Screening point defects in crystals that contain antimony for a target change in volume per atom

Of 9 point defects in crystals that contain antimony, which reaches a change in volume per atom of -2.82 % (tolerance 0.08 %)? Each candidate is calculated in turn with PBEsol in the unnamed code.

Earlier calculations give the following distance to the site's neighbours for the candidates.

\begin{tabular}{lrrr}
\hline
candidate & crystal structure & defect & mean distance to neighbours (Å) \\
\hline
ZnSnSb2 & I-42d & Al-doped, cell of 40 atoms & 2.6729 \\
Na2BiSbO4 & C2 & F-doped, cell of 32 atoms & 2.3476 \\
AlGaInSb3 & Cm & Ge-doped, cell of 36 atoms & 2.5370 \\
EuZn2Sb2 & P-3m1 & Ga-doped, −2\% biaxial strain in the (0001) plane, cell of 30 atoms & 2.6984 \\
Ga6Sb3As2P & Cm & Te-doped, cell of 24 atoms & 2.7213 \\
GaInSb2 & R3m & Cd-doped, cell of 32 atoms & 2.7402 \\
InSb & zinc blende & Au-doped, cell of 32 atoms & 2.6565 \\
AlSb & zinc blende & As-doped, cell of 54 atoms & 2.7721 \\
CdSbO3 & R3 & Al-doped, cell of 40 atoms & 2.0183 \\
\hline
\end{tabular}

Among point defects in crystals that contain antimony, those with a larger distance to the site's neighbours have mostly had a larger change in volume per atom in earlier results. The choice follows this trend.

1. Starting with F-doped Na2BiSbO4, the change in volume per atom comes out as -0.47 %.
2. Since the value is above the target, Al-doped CdSbO3 follows, with its smaller distance to the site's neighbours of 2.0183 Å. It gives -2.84 %.

This crystal meets the target within tolerance, found after two runs. End of search.